Finding the share of Hf replaced by Ti that gives HfO2 (P4_2/nmc) the wanted density

At which share of Hf replaced by Ti does HfO2 (P4_2/nmc) have a density of 8.9 g/cm³? We accept a deviation of 0.3 g/cm³. The calculations use PBE in VASP. Only the settings 0, 25, 50, 75 and 100 % can be used for the runs.

At 75 %, the first run gives 6.0 g/cm³. This falls short of the target. One point is not enough to choose a direction. At 25 % we get 8.9 g/cm³. We are close enough to 8.9 g/cm³ now, so we stop. In total we made two runs.